Searching crystals of space group R3m for a chosen transverse speed of sound

Among 12 crystals of space group R3m, we looked for a crystal whose transverse speed of sound came to 1.925 km/s, to within 0.060 km/s, running PBEsol in VASP for one candidate at a time. Here is the mean nearest-neighbour distance for each candidate, as known from earlier calculations.

| candidate | mean nearest-neighbour distance (Å) |
|---|---|
| CsGeBr3 | 2.88 |
| Sn4TeSeS6 | 2.62 |
| Zn5TeSeS3 | 2.37 |
| InCdPS | 2.52 |
| NbAg3Te3S | 2.52 |
| MgCd3Se2S2 | 2.55 |
| MgAlSbTe | 2.70 |
| InBP2 | 2.12 |
| Ga5As2P3 | 2.38 |
| MgCdSe2 | 2.59 |
| ZnCdSe2 | 2.49 |
| Cd2TeS | 2.62 |

For crystals of space group R3m, earlier results suggested that when the mean nearest-neighbour distance was larger, the transverse speed of sound was mostly lower. That steered the choice.

The search began with MgCdSe2, at 1.832 km/s. With the result below the target, we chose MgCd3Se2S2, which had a smaller mean nearest-neighbour distance at 2.55 Å, and got 1.866 km/s. So this was the crystal we had been looking for.